Target minimum direct gap in crystals of four elements

Which of 10 crystals of four elements has a minimum direct gap within 0.10 eV of 0.51 eV? Candidates are calculated one by one with r2SCAN in GPAW. Before the present calculations, each structure was relaxed with PBE. The candidates and their known mean atomic mass are as follows.

```
candidate,mean atomic mass (u)
ZrHfSn2O6 (P4/mmm),60.3
ZrSnPb2O6 (P4/mmm),72.0
Ge6SnTe6Se (Cm),99.9
Zr4Co4BiSb3 (P-43m),97.9
GaInCu2S4 (I-4),55.0
CaSnBi2O6 (R-3),67.3
BaTi2PbO6 (P4/mmm),53.6
AlGaInN3 (Imm2),42.3
MgHgTeSe (R3m),107.9
CaLiGaF6 (P-31c),25.6
```

The candidates are crystals of four elements. For such crystals of four elements, earlier results link a higher mean atomic mass with a smaller minimum direct gap in most cases. The choice relies on this link.

Starting with CaLiGaF6, the result is 7.21 eV. The value exceeds the target, so the search moves to a higher mean atomic mass. MgHgTeSe, at 107.9 u, gives 0.33 eV. On a linear estimate, the target corresponds to a mean atomic mass of about 105.7 u. Among the candidates not yet tried, Ge6SnTe6Se is closest with 99.9 u. Its result is 0.52 eV. The value falls inside the tolerance. This is the crystal the search was for.